Our aim is to tune the biaxial strain in the (001) plane until the density of PdPt3Si2Ge2 (Pm) equals 11.903 g/cm³ within 0.020 g/cm³, with every step computed using PBEsol in Quantum ESPRESSO 7.5. The calculations, however, can only be carried out at 0, +1, +2 and +3 %, and at no other settings.

A first calculation at +3 % returns 11.690 g/cm³. The result up to this point is too low. It is known that stretching a crystal usually lowers its density, so the setting has to be shifted accordingly, and with +1 % the calculation gives 11.909 g/cm³. This meets the target of 11.903 g/cm³ within the tolerance, and so the search is finished.